Which share of Nb replaced by Mo brings the density of NbB2 (P6/mmm) to a set value?

At which share of Nb replaced by Mo does the density of NbB2 (P6/mmm) reach 7.52 g/cm³, within 0.03 g/cm³? You answer this with PBEsol calculations in VASP. For this task, you pick your runs from 0, 33.3, 66.7 and 100 % and from nothing else.

You start at 66.7 % and obtain 7.32 g/cm³.

The result falls short of the target. A second run at 0 % shows the direction and gives 6.97 g/cm³.

That step made things worse, so you turn back and try 100 %, which yields 7.53 g/cm³.

With 7.53 g/cm³ at 100 %, the target is met, and the search ends after three runs.

Exactly 7.52 g/cm³ corresponds to about 98.4 %, interpolated between the runs.